### Which biaxial strain in the (100) plane gives As3N5 (Imm2) the desired volume per atom

For As3N5 (Imm2), we search for the biaxial strain in the (100) plane that gives a volume per atom of 11.4 Å³ within 0.1 Å³. The runs use r2SCAN+rVV10 in VASP. Calculations are available only at -2.4, -1.2, 0, +1.2 and +2.4 %.

The search begins at 0 %, with a result of 11.2 Å³. So far the value is too low. The next setting is +2.4 %, chosen because stretching a crystal usually gives it more volume. It gives 11.7 Å³. A straight line through the last two points meets the target near +1.0 %. We take +1.2 %, the nearest setting, which gives 11.4 Å³. The target is reached within the tolerance. In total, three runs were made.